**TiCl2F2 (Cmmm): locating the biaxial strain in the (010) plane that yields a chosen strain normal to the plane**

The aim is to find the biaxial strain in the (010) plane that brings the strain normal to the plane of TiCl2F2 (Cmmm) to 0.143 %, within a tolerance of 0.020 %. The calculations are carried out with r2SCAN+D3(BJ) in GPAW. Calculations could be carried out only at the following settings: -1, -0.5, +0.5 and +1 %.

A first calculation was made at −1 %. It gave 0.206 %. Given that a crystal that is stretched in a plane usually gets thinner across it, a value that is too high indicates on which side the next setting should lie. Accordingly, +0.5 % was chosen and gave −0.111 %.

The last two results, joined by a straight line, indicate roughly −0.70 %. At −0.5 %, the closest setting, the result was 0.107 %. No available setting gives a result within the tolerance. The two settings on either side of the target of 0.143 % are −1 % and −0.5 %, and the closer of them is −0.5 %, which gave 0.107 %. Linear interpolation between their results indicates a setting of about −0.68 %.